Calculations with LDA (VASP) were used to establish which biaxial strain in the (001) plane brings the mean nearest-neighbour distance of Ga2Cd3SnO8 (Cm) to 2.0157 Å, with a tolerance of 0.0010 Å. At -1.2, 0, +1.2 and +2.4 %, and at no other setting, runs could be performed.

The search begins at 0 %, where the result is 2.0070 Å.

The value obtained so far is too low. Since stretching a crystal usually moves its atoms apart, the next run uses +1.2 %, which gives 2.0151 Å. That is close enough to 2.0157 Å, and the search concludes after two runs.